## Search for the pressure that gives Zr2Hf2NbN5 (I4/mmm) the wanted lattice parameter a

Using VASP with PBE, a series of runs for Zr2Hf2NbN5 (I4/mmm) was made to locate the pressure that gives a lattice parameter a of 3.1844 Å to within 0.0020 Å. At 0, 2.5, 5 and 10 GPa, and at no other setting, runs could be performed.

At 0 GPa, the initial value is 3.2022 Å. Because pressure usually shortens the lattice parameters, a result that is too high points to 2.5 GPa as the next setting. That run gives 3.1925 Å. Joining the last two runs by a straight line gives an estimate of about 4.6 GPa, and the closest setting that can be used, 5 GPa, gives 3.1836 Å. Since this is within the tolerance, no further runs are needed, and the search is complete after three runs.

Below, the complete set of runs described in this section is given in the sequence in which they were made.

```
pressure (GPa)   a (Å)
0               3.2022
2.5             3.1925
5               3.1836
```